Finding the strain along [0001] under uniaxial stress at which ScInN2 (R-3m) reaches a target minimum direct gap

We search for the strain along [0001] under uniaxial stress at which the minimum direct gap of ScInN2 (R-3m) equals 3.96 eV within 0.01 eV, using PBEsol0 in VASP. All calculations start from structures that had been relaxed with PBE. Runs can only be done at -0.75, 0, +0.75 and +1.5 %. Nothing in between is available.

Starting at 0 %, the calculation returns 4.10 eV. The first value lies above the target. Which way to move is not yet known, so a second run follows at -0.75 %, with 4.12 eV.

Since the last step led away from the target, we go to the other side, to +0.75 %, and obtain 4.05 eV. The last step went the right way but not far enough, so the next run is at +1.5 %. It gives 3.96 eV. This meets the tolerance, which ends the search after four runs.